Among 15 films that contain cadmium, we seek an ionisation energy of 4.7 eV, allowing a deviation of 0.1 eV. Calculations with SCAN in VASP 6.6.1 proceed one candidate at a time. A relaxation with r2SCAN precedes these calculations and fixes the crystal structures. Earlier calculations give the band gap of each candidate, as the following table lists.

```json
[
  {"candidate": "CdGeAs2(110)", "crystal structure": "I-42d", "film": "8.6 Å", "band gap (eV)": 0.744},
  {"candidate": "Cd2TeSe(11-20)", "crystal structure": "P3m1", "film": "6.7 Å", "band gap (eV)": 1.987},
  {"candidate": "MgCd2S3(010)", "crystal structure": "Imm2", "film": "18.4 Å", "band gap (eV)": 2.330},
  {"candidate": "Cd3SeS2(100)", "crystal structure": "Imm2", "film": "8.4 Å", "band gap (eV)": 1.923},
  {"candidate": "CaCd2C3N6(010)", "crystal structure": "C2/m", "film": "10.7 Å", "band gap (eV)": 2.844},
  {"candidate": "ZnCdO2(11-20)", "crystal structure": "R3m", "film": "6.9 Å", "band gap (eV)": 1.119},
  {"candidate": "CdPb4Te4S(11-20)", "crystal structure": "R3m", "film": "6.6 Å", "band gap (eV)": 0.410},
  {"candidate": "CdHgS2(11-20)", "crystal structure": "R3m", "film": "8.3 Å", "band gap (eV)": 1.402},
  {"candidate": "Cd2HgTe2S(010)", "crystal structure": "Imm2", "film": "8.9 Å", "band gap (eV)": 1.089},
  {"candidate": "Cd2HgS3(11-20)", "crystal structure": "P3m1", "film": "6.2 Å", "band gap (eV)": 1.667},
  {"candidate": "CdTe(11-20)", "crystal structure": "wurtzite", "film": "11.5 Å", "band gap (eV)": 1.742},
  {"candidate": "Cd2Sn3O8(100)", "crystal structure": "C2/m", "film": "10.6 Å", "band gap (eV)": 2.151},
  {"candidate": "MgCdTe2(11-20)", "crystal structure": "R3m", "film": "11.4 Å", "band gap (eV)": 2.112},
  {"candidate": "CdS(110)", "crystal structure": "zinc blende", "film": "8.2 Å", "band gap (eV)": 2.037},
  {"candidate": "V2CdO6(010)", "crystal structure": "C2/m", "film": "5.4 Å", "band gap (eV)": 2.916}
]
```

Earlier calculations on films that contain cadmium reveal a trend: the crystals with a larger band gap mostly show a higher ionisation energy as well. The search follows this trend.

1. The search starts with Cd2HgTe2S(010). Its ionisation energy is 5.3 eV.
2. This result is too high, so we turn to a crystal with a smaller band gap: CdPb4Te4S(11-20), whose band gap is 0.410 eV. It gives 4.7 eV.

The result meets the target of 4.7 eV, so this crystal is the one sought.